The task here is to find the biaxial strain in the (0001) plane at which the mean nearest-neighbour distance of TaW3Mo2N6 (P3m1) comes to 2.176 Å, within 0.001 Å. We answer it by calculation with r2SCAN in VASP 6.6.1. Calculations are available only at the following settings: -1.6, -0.8, 0, +0.8 and +1.6 %.

The first run, at 0 %, gives 2.181 Å.

It helps here to recall that stretching a crystal usually moves its atoms apart. The value obtained so far is too high, so the next run uses -0.8 %, on the side this indicates, and yields 2.176 Å.

This is close enough to the target, and no further run is needed.